Here we look for the strain along [100] under uniaxial stress at which the density of Ag2AuSn3 (Fmm2) equals 9.816 g/cm³, within 0.005 g/cm³, based on PBE+D3(BJ) calculations in CP2K 2026.2. Runs are available only at the following settings: -3, -2, -1 and 0 %.

At 0 %, the starting point, the result is 9.784 g/cm³.

Going to −1 % is the natural next step, because the value is too low and stretching a crystal usually lowers its density. The run at −1 % gives 9.819 g/cm³.

The result lies within the tolerance, and the search is finished.

To hit 9.816 g/cm³ exactly, interpolation between the runs gives a setting of about −0.91 %.